# Finding the biaxial strain in the (0001) plane that gives Si7SnC8 (R3m) its wanted density

For Si7SnC8 (R3m), we search for the biaxial strain in the (0001) plane that yields a density of 3.85 g/cm³ within 0.01 g/cm³, running PBE calculations in VASP 6.6.1. Runs are available at -1, -0.5, 0, +0.5 and +1 % and at no other settings.

We begin at +1 % and obtain 3.75 g/cm³.

The search now has a value that is too low. Because stretching a crystal usually lowers its density, it turns to +0.5 %, and this run produces 3.78 g/cm³.

The two most recent runs define a straight line that meets the target at about −0.67 %. The run at −0.5 %, the nearest available setting, gives 3.85 g/cm³.

With this result inside the tolerance, the search concludes.